**Refractive index of crystals of two elements: search for a target value**

Which of 11 crystals of two elements has a refractive index of 1.6, within 0.1? Candidates were calculated one at a time with PBE+D3(BJ)-ATM in the unnamed code.

The table below lists the minimum direct gap of each candidate, taken from earlier calculations.

```
candidate,structure,minimum direct gap (eV)
TiO2,P4_2/mnm,1.87
GaN,P6_3/mmc,1.34
As2O3,P-3m1,1.69
AlN,wurtzite,4.19
AlN,P6_3/mmc,3.42
GeO2,rutile,1.38
GaN,wurtzite,1.83
Y2O3,P-3m1,4.55
La2O3,P-3m1,3.97
SiO2,P3_121,6.10
BN,wurtzite,8.30
```

The candidates were ordered using earlier results for crystals of two elements: in those, a larger minimum direct gap mostly meant a lower refractive index.

The calculation for AlN (wurtzite), taken first, gave 2.1. This was too high, so a crystal with a larger minimum direct gap came next: SiO2, whose minimum direct gap was 6.10 eV. It gave 1.6. The crystal sought had been found, after two runs.